Using LDA in SIESTA 5.4.2, we search for the biaxial strain in the (0001) plane at which the minimum direct gap of Mo4Se7S (P3m1) comes to 1.23 eV, allowing a deviation of 0.02 eV. All structures enter these calculations after a prior relaxation with r2SCAN+D3(BJ). We can run the calculation only at -2, -1, 0, +1 and +2 %.

The first run, at 0 %, gives 1.00 eV.
The result lies below the target. Since a single run does not show the direction, we try +2 % next and obtain 0.82 eV.
A straight line through the two latest runs meets the target near -2.6 %. The closest setting on offer is -2 %. It returns 1.22 eV.
The value falls within the tolerance, which concludes the search.